### The biaxial strain in the (001) plane at which SnO (P4/nmm) reaches a chosen maximum zone-centre phonon frequency without LO shift

We look for the biaxial strain in the (001) plane that brings the maximum zone-centre phonon frequency without LO shift of SnO (P4/nmm) to 427.70 cm⁻¹, allowing a deviation of 4.00 cm⁻¹. The runs are PBE+D3 calculations carried out in CP2K. Here the available settings are 0, +1.2, +2.4 and +3.6 %, and results exist for no others.

The first run, at 0 %, gives 445.19 cm⁻¹. We started at one end of the available settings, and the value there is too high. Only the settings on the opposite side can help, so the next run uses +2.4 % and yields 410.93 cm⁻¹. Drawing a straight line through the last two results, we expect the target near +1.2 %. We therefore run at +1.2 %, the closest available setting, and obtain 427.82 cm⁻¹. With this result inside the tolerance, the search is finished.